## Finding the biaxial strain in the (001) plane at which KAuO2 (Cmcm) has a given density

We want the density of KAuO2 (Cmcm) to be 5.67 g/cm³, within 0.01 g/cm³. The question is which biaxial strain in the (001) plane gives this. Calculations with PBEsol in Quantum ESPRESSO 7.5 answer it. Only the following settings can be computed: 0, +0.75, +1.5 and +2.25 %.

The first run is at 0 %. It gives 5.82 g/cm³. We have a value that is too high. It is known that stretching a crystal usually lowers its density. This points to +1.5 % as the next setting. That run gives 5.67 g/cm³. This meets the target of 5.67 g/cm³ within the tolerance. The search took two runs.